We search 12 crystals that contain gallium for one with a minimum direct gap of 3.914 eV, within 0.100 eV. One candidate at a time is calculated with HSE06 in VASP 6.6.1. Before these calculations, the structures had been relaxed with r2SCAN, which is a different method.

The following table shows each candidate with its known mean atomic mass.

| candidate | structure | mean atomic mass (u) |
|---|---|---|
| AlGaIn8As10 | Cm | 88.2 |
| Ga2In6Te7S | Amm2 | 109.6 |
| GaBP2 | P-4m2 | 35.6 |
| Al2GaInSb4 | Cm | 90.7 |
| Ga2BN3 | R3 | 32.0 |
| Al2Ga3N5 | I-4m2 | 33.3 |
| Ga2PN | Pmc2_1 | 46.1 |
| ScAl2GaSe6 | R3 | 64.2 |
| GaIn3As4 | P3m1 | 89.2 |
| GaSbO4 | C2/m | 42.6 |
| Ga5As4P | R3m | 67.9 |
| Ga7Sb2P5 | R3m | 63.3 |

To decide which candidate to try, we use what is known about crystals that contain gallium. Earlier results show that those with a higher mean atomic mass mostly have a smaller minimum direct gap.

Candidate 1 is GaSbO4, with a calculated minimum direct gap of 3.334 eV.

To raise the result, we choose a lower mean atomic mass. The candidate Ga2BN3 (32.0 u) gives 3.954 eV.

This result is within the tolerance, so this is the crystal being sought.